The task is to find the strain along [11-20] under uniaxial stress that brings the band gap of LiNbO2 (P6_3/mmc) to 1.66 eV, within 0.01 eV. Calculations with r2SCAN in the unnamed plane-wave code answer it. We restrict the search to -3, -2, -1 and 0 %, since the setup allows runs at these settings only.

We begin with a run at -2 %, which gives 1.71 eV. We are above the target, but one result cannot show the direction. A second run at 0 % gives 1.84 eV. A linear estimate from the last two runs puts the target near -2.8 %. We run the nearest available setting, -3 %, and get 1.66 eV. This falls within the tolerance, which completes the search in three runs.